The aim was to find the share of Se replaced by O for which the lattice parameter a of Sn3Se4S2 (single layer) equals 5.90 Å within 0.04 Å. All runs used r2SCAN+D3(BJ) in VASP 6.6.1. Calculations are available only at the following settings: 0, 25, 50, 75 and 100 %.

The first run, at 25 %, gives 6.32 Å.

This is too high, and since the direction of change is not yet known, a second run was made at 75 %. It gives 5.92 Å.

The tolerance is thus satisfied, and the search terminates after two runs.